Among 11 crystals that contain gallium, the aim is to find one whose mean nearest-neighbour distance is 2.5651 Å, within 0.0200 Å. Each candidate is calculated in turn with PET-MAD-S 1.6 using UPET. Below, each candidate is listed with its mean atomic mass, which is known beforehand.

| candidate | structure | mean atomic mass (u) |
|---|---|---|
| GaBiN2 | P4/mmm | 77 |
| AlGa4P5 | Imm2 | 46 |
| AlGaIn4As5P | Cm | 80 |
| Al2GaAsN2 | I-4m2 | 38 |
| Ga8Sb3As2P3 | P3m1 | 73 |
| Ga4InSb3As2 | R3m | 91 |
| AlGa2AsP2 | C222_1 | 51 |
| Ga3PN2 | Cmc2_1 | 45 |
| Ga3Pt2Sn | R3m | 120 |
| Al2Ga2C3 | R-3m | 33 |
| AlGaIn2S6 | P-6m2 | 52 |

Among crystals that contain gallium, a higher mean atomic mass has mostly gone with a larger mean nearest-neighbour distance in earlier results, and the search uses this as a guide. The search starts with AlGaIn4As5P, whose mean nearest-neighbour distance comes out as 2.5314 Å. Since the value is too low, the search turns to a higher mean atomic mass, choosing Ga4InSb3As2 (91 u). It gives 2.5773 Å. This is the crystal the search was looking for, found after two runs.